The band gap of SrHgPBr (Pmm2) should come to 0.77 eV, within 0.01 eV. I searched for the strain along [001] under uniaxial stress that does this, using PBE in CP2K. We can only run it at -2, -1, 0, +1 and +2 %.

I began with a run at 0 %. It came out at 0.90 eV. That was above the target, and one run can't show the direction. A second run at -1 % gave 0.84 eV.

Drawing a straight line through the last two points gives about -2.2 %. The closest I could run was -2 %, which gave 0.77 eV. This lies within the tolerance of the target. The search took three runs.

Here are all the runs, in the order I made them.

| strain (%) | band gap (eV) |
|---|---|
| 0 | 0.90 |
| -1 | 0.84 |
| -2 | 0.77 |